The formation energy of crystals that contain gallium and the search for a target value

Task: find which of 12 crystals that contain gallium has a formation energy of -0.1477 eV/atom within 0.0300 eV/atom, calculating the formation energy with PBE in VASP for one candidate at a time.

Each candidate's volume per atom, taken from earlier calculations, is listed below.

| candidate | structure | volume per atom (Å³) |
|---|---|---|
| GaIn3N4 | P6_3mc | 14.9 |
| AlGaBiN | Pmm2 | 20.1 |
| Ga2FeSe4 | I-42m | 24.9 |
| Sc6Mn6Ga16Os | Immm | 16.5 |
| YGaBi2 | P3m1 | 39.4 |
| AlGa3InSb5 | Imm2 | 31.3 |
| GaIn2SbAs2 | Imm2 | 29.8 |
| AlGa4In3As8 | Pm | 25.9 |
| Al2GaBN4 | P3m1 | 9.8 |
| Li2GaPt | F-43m | 13.9 |
| Sc3Al4GaN8 | R-3m | 9.8 |
| AlGaCu2Se4 | P-3m1 | 23.2 |

For crystals that contain gallium, earlier results link a larger volume per atom mostly to a higher formation energy. The next candidate is picked accordingly. For YGaBi2, tried first, the formation energy comes out at -0.0917 eV/atom. The result is too high. AlGa3InSb5, with the smaller volume per atom of 31.3 Å³, follows and gives -0.1369 eV/atom. This is the crystal sought. The search took two runs.